I used PET-OMAD-S in UPET 0.3.1 to find which of 9 crystals of space group Imm2 reaches a transverse speed of sound of 3.713 km/s. The tolerance was 0.100 km/s, and each run covered one candidate. I looked up the mean nearest-neighbour distance for each candidate in earlier calculations. The table below lists them.

| candidate | mean nearest-neighbour distance (Å) |
|---|---|
| TaNbBi2 | 2.844 |
| Cd4HgTe3Se2 | 2.730 |
| Si3Ge3Sn4 | 2.530 |
| Ga3In2As3N2 | 2.283 |
| Ti2RuMoN2 | 2.063 |
| AlB2P3 | 2.033 |
| Ti2NbMoN2 | 2.039 |
| Al2InP3 | 2.391 |
| Sc3AlN4 | 2.045 |

Among crystals of space group Imm2, a larger mean nearest-neighbour distance mostly goes with a lower transverse speed of sound. That is what earlier results show. It guided my choice here.

1. I started with Si3Ge3Sn4, which gives 2.370 km/s.
2. This falls short. Ga3In2As3N2 has a smaller mean nearest-neighbour distance, 2.283 Å, so I tried it next. It gives 2.589 km/s.
3. The value is too low. Next came AlB2P3, with a smaller mean nearest-neighbour distance of 2.033 Å. That gives 5.543 km/s.
4. That is too high. So the next candidate has a larger mean nearest-neighbour distance: Ti2RuMoN2, at 2.063 Å. It gives 3.807 km/s.

That matches the target of 3.713 km/s. The search ends with this crystal, after four runs.